A search by band gap among crystals that contain scandium

Which of 11 crystals that contain scandium has a band gap of 0.86 eV, within 0.10 eV? We calculate the band gap with LDA in SIESTA, one candidate at a time. For each candidate, the mean nearest-neighbour distance is already known from earlier calculations:

```
candidate     structure  mean nearest-neighbour distance (Å)
Sc4GeTe7          P-3m1                                2.849
ScVAl2Sb2          F222                                2.746
ScN         zinc blende                                2.082
Y3Sc2In3N8           Cm                                2.292
Sc2GaN3            Immm                                2.158
ScTaO4             Cmmm                                1.980
ScTiN2           P4/mmm                                2.144
ScAl3N4              Cm                                1.897
ScInO3         P6_3/mmc                                2.061
Sc2TaNbO8            P2                                1.935
Sc2HgTe2S2          R3m                                2.609
```

The choice follows a trend from earlier results for crystals that contain scandium: those with a larger mean nearest-neighbour distance mostly have a smaller band gap.

1. The search starts with ScAl3N4, whose band gap comes out as 3.89 eV.
2. The result lies above the target. We therefore turn to Sc2HgTe2S2, whose mean nearest-neighbour distance of 2.609 Å is larger, and obtain 0.23 eV.
3. Too low, so we pick a crystal with a smaller mean nearest-neighbour distance, namely Y3Sc2In3N8 at 2.292 Å. It yields 1.05 eV.

The results collected so far and the rule behind the search point to a mean nearest-neighbour distance between 2.292 Å and 2.609 Å. The untried candidates do not reach into this window, so the search closes without a find. Of the crystals computed, Y3Sc2In3N8 comes closest, with 1.05 eV.